Volume per atom of MnNi (CsCl type) as a function of pressure

At which pressure does the volume per atom of MnNi (CsCl type) come to 11.287 Å³, within 0.060 Å³? Calculations with CHGNet 0.3.0, performed in the chgnet package, are used to answer this. Only the following settings can be evaluated: 0, 5, 10 and 15 GPa.

At 5 GPa, the initial run gives 11.994 Å³. The value so far is too high. Since pressure lowers the volume per atom, the next run uses 10 GPa, which gives 11.535 Å³. A linear estimate from the last two runs places the target near 12.7 GPa. The run is therefore made at 15 GPa, the closest available setting, and gives 11.248 Å³. The result agrees with the target of 11.287 Å³ within the tolerance, so no further runs are needed.

For reference, the complete set of runs is tabulated below in the sequence in which they were carried out.

| pressure (GPa) | volume per atom (Å³) |
|---|---|
| 5 | 11.994 |
| 10 | 11.535 |
| 15 | 11.248 |